# On the biaxial strain in the (0001) plane required for a prescribed maximum zone-centre phonon frequency without LO shift of WMoS4 (P-6m2)

For WMoS4 (P-6m2), the biaxial strain in the (0001) plane is sought that yields a maximum zone-centre phonon frequency without LO shift of 471.13 cm⁻¹, with a tolerance of 0.40 cm⁻¹. Answers are obtained from PBE+D3(BJ) calculations carried out with the unnamed plane-wave code. The available runs are restricted to settings of -1, -0.5, 0, +0.5 and +1 %.

We begin at 0 %, which gives 466.70 cm⁻¹. The result falls short of the target. As the direction of the dependence is not yet known, a further run at −1 % is performed, yielding 470.90 cm⁻¹. With this result inside the tolerance, the search is complete after two runs in total.